The question was which of these 8 crystals that contain molybdenum has a maximum zone-centre phonon frequency without LO shift of 387 cm⁻¹, give or take 20 cm⁻¹. I ran the candidates one by one with PET-OMAD-S in UPET 0.3.1.

These are the volumes per atom from earlier calculations, one per candidate.

\begin{tabular}{lrr}
\hline
candidate & structure & volume per atom (Å³) \\
\hline
TaMoSi & Fmmm & 15.0 \\
TaMo3 & Cmmm & 15.8 \\
TaMo3C4 & Cmmm & 10.4 \\
Ti2Nb2MoN5 & Cm & 9.9 \\
HfMoAs4 & Cm & 17.9 \\
TiMoN2 & P4/mmm & 9.6 \\
NbMoSi4 & C2/m & 13.8 \\
Ta2WMo2C5 & P3m1 & 10.6 \\
\hline
\end{tabular}

Earlier results for crystals that contain molybdenum show that those with a larger volume per atom mostly have a lower maximum zone-centre phonon frequency without LO shift. I used that to pick the next candidate. I started with Ta2WMo2C5, which gave 718 cm⁻¹. The result was above the target. So I went to a larger volume per atom and chose TaMo3 (15.8 Å³). That gave 248 cm⁻¹. A straight line through the two latest results hits the target at a volume per atom of about 14.3 Å³. The best match left is NbMoSi4, at 13.8 Å³, and it gave 376 cm⁻¹. This one fits, so I stopped here.